**Elastic constant C12 across crystals that contain beryllium**

Goal: find, among 14 crystals that contain beryllium, a crystal whose elastic constant C12 is 102.20 GPa within 2.00 GPa. Calculations use PBE in VASP, one candidate at a time. Earlier calculations already give the mean nearest-neighbour distance of every candidate, listed below.

<table>
<tr><th>candidate</th><th>structure</th><th>mean nearest-neighbour distance (Å)</th></tr>
<tr><td>Zn2Be2SeS3</td><td>P3m1</td><td>2.208</td></tr>
<tr><td>Zn6BeCdS8</td><td>P-42m</td><td>2.302</td></tr>
<tr><td>Be5Pd</td><td>F-43m</td><td>2.237</td></tr>
<tr><td>Be2TeS</td><td>P-4m2</td><td>2.238</td></tr>
<tr><td>MgBe3O4</td><td>P3m1</td><td>1.666</td></tr>
<tr><td>HfBe5</td><td>P6/mmm</td><td>2.234</td></tr>
<tr><td>ZnBeCdS3</td><td>P3m1</td><td>2.263</td></tr>
<tr><td>BeSiAs2</td><td>I-42d</td><td>2.296</td></tr>
<tr><td>Mg2BeCd2Te5</td><td>R3m</td><td>2.720</td></tr>
<tr><td>Be2HgS3</td><td>P6_3mc</td><td>2.164</td></tr>
<tr><td>Be2B</td><td>antifluorite</td><td>1.979</td></tr>
<tr><td>BeGeAs2</td><td>I-42d</td><td>2.317</td></tr>
<tr><td>ZnBe3Te3S</td><td>R3m</td><td>2.322</td></tr>
<tr><td>Be2HgTe2S</td><td>P3m1</td><td>2.366</td></tr>
</table>

Earlier results for crystals that contain beryllium show that those with a larger mean nearest-neighbour distance mostly have a lower elastic constant C12. This guides the choice among the candidates. Be2HgS3 is calculated first and gives 43.26 GPa. Since this falls short, a candidate with a smaller mean nearest-neighbour distance is chosen: MgBe3O4 (1.666 Å), which returns 102.62 GPa. That matches the target within tolerance, and the search ends with this crystal.